## Finding the strain along [100] under uniaxial stress at which ZnHgO2 (Cmmm) reaches a given density

Consider ZnHgO2 (Cmmm). Calculations with PBE in VASP are used to find the strain along [100] under uniaxial stress at which its density equals 7.692 g/cm³, to within 0.006 g/cm³. We are restricted to the settings 0, +1.2, +2.4 and +3.6 %, and no other runs can be performed.

At 0 %, the starting point, the result is 7.769 g/cm³. So far the value is too high. Since stretching a crystal usually lowers its density, the next setting should lie on the side that corrects this, and we therefore try +1.2 %, which gives 7.731 g/cm³. The straight line through the two latest runs meets the target at about +2.4 %. Taking the nearest available setting, +2.4 %, we find 7.694 g/cm³. This falls within the tolerance, and with it the search ends after three runs in all.